You wanted to know what strain along [110] under uniaxial stress brings the minimum direct gap of BaSrHf2O6 (P4/mmm) to 4.03 eV, give or take 0.01 eV. I ran PBE calculations in CP2K to find out. The crystal structures themselves come from an earlier relaxation with LDA. We can run at -1.5, -1, -0.5 and 0 %, but not at anything in between or beyond those.

I started at 0 %, which gave 4.08 eV.

The first run used a setting at one end of the range, and its result was too high. That leaves only the settings on one side, so I tried −0.5 % next, which gave 4.03 eV. So −0.5 % does the job, giving 4.03 eV against the target of 4.03 eV, and it took two runs.